Candidates: 10 crystals with the rock-salt structure. Wanted: a longitudinal speed of sound of 2.84 km/s, allowing 0.09 km/s. Each is calculated in turn with CHGNet 0.3.0 in the chgnet package. Before starting, the mean atomic mass of each crystal is available, as follows.

| candidate | mean atomic mass (u) |
|---|---|
| CrN | 33 |
| HfN | 96 |
| TaN | 97 |
| LaS | 85 |
| GeTe | 100 |
| YAs | 82 |
| SiGe | 50 |
| LaSb | 130 |
| GeSe | 76 |
| LaBi | 174 |

Past results for crystals with the rock-salt structure: where the mean atomic mass is higher, the longitudinal speed of sound is mostly lower. Choosing candidates on that basis. For HfN, taken first, the calculated longitudinal speed of sound is 4.74 km/s. Going to a higher mean atomic mass because the value is too high: LaBi, mean atomic mass 174 u, result 2.87 km/s. This crystal meets the target of 2.84 km/s. Search ended after two runs.